At which volume per atom does CaS (rock salt) have a pressure of −1.9 GPa? A deviation of up to 0.2 GPa is accepted. The search uses BLYP calculations run in the unnamed plane-wave code. Only the settings 23.445, 24.2, 24.684 and 25.167 Å³ are available for runs.

A first run at 24.2 Å³ gives 0.0 GPa.

The last result was too high. It follows from physics that a smaller volume means a higher pressure. The search accordingly proceeds to 24.684 Å³. The run gives −1.0 GPa.

By a straight line through the last two points, the target lies near 25.12 Å³. 25.167 Å³ is the nearest setting available. It yields −1.9 GPa.

The condition is fulfilled. No further runs are needed.

The following table gives every run described so far. The rows follow the order in which the runs were made.

```
volume per atom (Å³)  pressure (GPa)
24.2                             0.0
24.684                          −1.0
25.167                          −1.9
```